### Matching a wanted effective electron mass among crystals of space group I4/mmm

We have 9 crystals of space group I4/mmm and want one with an effective electron mass of 0.552 mₑ, give or take 0.010 mₑ. Each candidate gets its own PBEsol calculation in VASP.

From earlier calculations, the minimum direct gap of each candidate is known. The values are as follows.

| candidate | minimum direct gap (eV) |
|---|---|
| Sr2ZnN2 | 0.8 |
| Tl2CdCl4 | 2.8 |
| Li2PtH4 | 2.2 |
| La2ZnO4 | 2.5 |
| Sr3Ga2O6 | 2.0 |
| SrCa2F6 | 7.1 |
| Sr3Hf2O7 | 3.8 |
| MgZn2O3 | 2.6 |
| Ca4As2O | 1.3 |

Among crystals of space group I4/mmm, a larger minimum direct gap mostly goes with a larger effective electron mass, according to earlier results. The search uses this to pick its next candidate.

The first candidate is Sr2ZnN2, and its effective electron mass comes out at 0.326 mₑ. To raise the value, we try Sr3Hf2O7, with a minimum direct gap of 3.8 eV, which is larger. It returns 0.489 mₑ. Since the value lies below the target, we choose SrCa2F6 for its larger minimum direct gap, 7.1 eV. Its result is 0.561 mₑ. This crystal fits the target, and the search finishes after three runs.